### Setting biaxial strain in the (001) plane to reach a given maximum zone-centre phonon frequency without LO shift in Cu2SiS3 (Cmc2_1)

The biaxial strain in the (001) plane giving Cu2SiS3 (Cmc2_1) a maximum zone-centre phonon frequency without LO shift of 529 cm⁻¹ (within 1 cm⁻¹) is sought. Each run uses SevenNet-l3i5 in SevenNet. Runs are available only at -3, -2, -1 and 0 %.

At −3 %: 541 cm⁻¹.

Result of the first run is above the target. That run already sat at the limit of the range, so the search can only move one way. −1 % gives 529 cm⁻¹.

The result is close enough to 529 cm⁻¹. Search ends.